**A Debye temperature to order: choosing from crystals of three elements**

Using PBEsol+D3 in GPAW, I searched 12 crystals of three elements for a Debye temperature of 198.39 K, within 9.00 K, one calculation at a time.

The table gives the mean atomic mass of each candidate, which I knew beforehand:

\begin{tabular}{lr}
\hline
candidate & mean atomic mass (u) \\
\hline
Cd3Te2Se (I-4m2) & 111.9 \\
GaIn3P4 (P-43m) & 67.3 \\
Ga2AsP (P-4m2) & 61.3 \\
Ga3InP4 (P-43m) & 56.0 \\
In2BiAs (P-4m2) & 128.4 \\
CsCdBr3 (cubic perovskite) & 97.0 \\
GaB3N4 (P-43m) & 19.8 \\
CsGeBr3 (cubic perovskite) & 89.1 \\
GaInP2 (P-4m2) & 61.6 \\
CsZnCl3 (cubic perovskite) & 60.9 \\
CsNa2Bi (Heusler) & 97.0 \\
Mg3ZnSe4 (P-43m) & 56.8 \\
\hline
\end{tabular}

Earlier results offer a useful hint for crystals of three elements. Those with a higher mean atomic mass mostly have a lower Debye temperature, so I chose with that in mind.

I began with Cd3Te2Se and got 162.49 K.

Falling short of the target, I turned to a crystal with a lower mean atomic mass, CsCdBr3 at 97.0 u. It gives 188.95 K.

Fitting a straight line to the last two results suggests a mean atomic mass of about 91.7 u. The nearest remaining candidate, CsGeBr3 with 89.1 u, gives 202.67 K.

So CsGeBr3 it is, with 202.67 K. That took three runs.